**A worked example: screening crystals of space group C2/m by volume per atom**

Among 11 crystals of space group C2/m, we look for one whose volume per atom comes to 8.69 Å³, allowing 0.70 Å³ either way. We calculate the volume per atom with LDA in CP2K 2026.2, one crystal at a time. Before we start, it helps to look at the known mean atomic mass of each candidate, listed below.

| candidate | mean atomic mass (u) |
|---|---|
| GeSn3 | 107 |
| Al5InN6 | 28 |
| Ti4V3N7 | 32 |
| CrFeB8 | 19 |
| Zr3Se2S4 | 62 |
| MgTiO3 | 24 |
| Ge3SnTe4 | 106 |
| Na2In3AgS6 | 58 |
| TiSnSe2S2 | 65 |
| MnSbTe3 | 112 |
| Sc6AlInN8 | 33 |

Earlier results for crystals of space group C2/m show that those with a higher mean atomic mass mostly have a larger volume per atom as well. We can use this to guide our choice among the candidates. We start with GeSn3, whose volume per atom comes out as 24.13 Å³. The result is above the target. Moving to a lower mean atomic mass leads to Ti4V3N7, whose mean atomic mass is 32 u. The calculation gives 8.74 Å³. This lies close enough to 8.69 Å³, so the search ends with this crystal after two runs.